## Finding the share of In replaced by Al that gives In4SbAs2P (Cmmm) a chosen lattice parameter b

At which share of In replaced by Al does the lattice parameter b of In4SbAs2P (Cmmm) reach 11.2969 Å, within 0.0400 Å? Calculations with r2SCAN in the unnamed plane-wave code answer the question. Calculations are available only at 0, 25, 50, 75 and 100 %.

The calculation at 75 %, the first in the series, gives 10.7995 Å. This is below the target. One run does not show which way to go, so a second run is made at 50 %. It gives 11.0816 Å.

A linear estimate from the two latest runs gives about 31 %. Running at 25 %, the closest available setting, yields 11.3099 Å. This meets the target of 11.2969 Å within the tolerance, which ends the search.